Our task is to find the biaxial strain in the (001) plane that brings the effective hole mass of Zr3HfO8 (P1) to 1.83 mₑ, within 0.01 mₑ. Each trial is a calculation with PBEsol, run in VASP 6.6.1. Only a fixed set of settings can be run: -0.75, 0, +0.75 and +1.5 %.

The first run, at 0 %, gives 1.90 mₑ. We are above the target so far. To learn which way to go, we calculate at +0.75 % as well, which gives 1.83 mₑ. This meets the target of 1.83 mₑ within the tolerance. The search took two runs.